### The pressure required for a chosen Fermi velocity in TaCo2Ir (P4/mmm)

Our task is to locate the pressure that brings the Fermi velocity of TaCo2Ir (P4/mmm) to 3.25 ×10⁵ m/s, within 0.01 ×10⁵ m/s, by means of PBEsol calculations in CP2K. Only the settings 0, 5, 10 and 15 GPa may be used for runs. Intermediate values are not accessible.

A first calculation at 10 GPa gives a value of 3.28 ×10⁵ m/s. The value exceeds the target, but one run does not tell us which way to proceed. We therefore try 15 GPa, which gives 3.34 ×10⁵ m/s. The result moved away from the target. A run on the opposite side, at 5 GPa, yields 3.21 ×10⁵ m/s. Between the neighbouring settings 5 GPa and 10 GPa the result passes through the target value 3.25 ×10⁵ m/s, but neither setting brings it within the tolerance. The best available choice is 10 GPa, which gives 3.28 ×10⁵ m/s. A linear estimate between the two results places the target near 7.9 GPa.